### Searching crystals that contain oxygen for a given minimum direct gap

Which of these 11 crystals that contain oxygen reaches a minimum direct gap of 1.27 eV, to within 0.20 eV? Candidates were calculated one by one, G0W0@PBEsol in VASP. The input structures are rev-vdW-DF2-relaxed. The table lists the candidates and their mean atomic mass, which is known in advance.

\begin{tabular}{lrr}
\hline
candidate & structure & mean atomic mass (u) \\
\hline
ZrGeO4 & P-4m2 & 38 \\
GePbO2 & P4mm & 78 \\
CdSnO2 & Cm & 66 \\
MoO3 & P2\_1/m & 36 \\
TiGeO4 & P-4m2 & 31 \\
ZnGeSn2O4 & Cm & 55 \\
NaPO3 & R3m & 20 \\
MgCdO2 & P4/nmm & 42 \\
GeSnO2 & P4mm & 56 \\
LiPO3 & R3m & 17 \\
In2Ge2O5 & P-3m1 & 51 \\
\hline
\end{tabular}

The choice is guided by earlier results for crystals that contain oxygen, where a higher mean atomic mass mostly came with a smaller minimum direct gap.

The calculated minimum direct gap of TiGeO4, the first candidate, is 3.33 eV.

Since the value is too high, a higher mean atomic mass is needed. In2Ge2O5, with 51 u, gives 0.74 eV.

A straight line through the last two results puts the target at a mean atomic mass of about 47 u. The closest remaining candidate is MgCdO2 (42 u), which gives 2.54 eV.

Nothing found. Going by the data collected and the rule the search follows, the window for mean atomic mass is 42 u to 51 u, and no remaining candidate sits inside it. The nearest value came from In2Ge2O5: 0.74 eV.